The aim is to find the biaxial strain in the (10-10) plane at which the volume per atom of SiGe (P-6m2) reaches 20.811 Å³, to within 0.050 Å³. The volume per atom is calculated with r2SCAN in VASP 6.6.1. Calculations are available only at the following settings: -1.5, -0.75, 0, +0.75 and +1.5 %.

The search begins at 0 %, which gives 21.287 Å³. It is known that stretching a crystal usually gives it more volume. With the current value too high, the next run therefore uses -1.5 % and returns 20.791 Å³. As this falls within the tolerance, the search is complete. Interpolated between the runs, the setting for exactly 20.811 Å³ is about -1.440 %.